Here the target is a volume per atom of 13.55 Å³ for GaInN2 (P3m1), within 0.05 Å³, and the quantity we vary is the share of Ga replaced by Al. Calculations are done with PET-OMat-S in UPET. Keep in mind that calculations are available only at 0, 33.3, 66.7 and 100 %, so the answer has to be one of these settings.

We start at 33.3 % and obtain 13.69 Å³. This is too high, and one run does not tell us which way to go. A second run at 66.7 % gives 13.46 Å³. No setting meets the tolerance. The target of 13.55 Å³ lies between the results for 33.3 % and 66.7 %, which are neighbouring settings, but neither result is close enough. The closer of the two is 66.7 %, with 13.46 Å³. A straight line between the two results reaches 13.55 Å³ at about 54 %.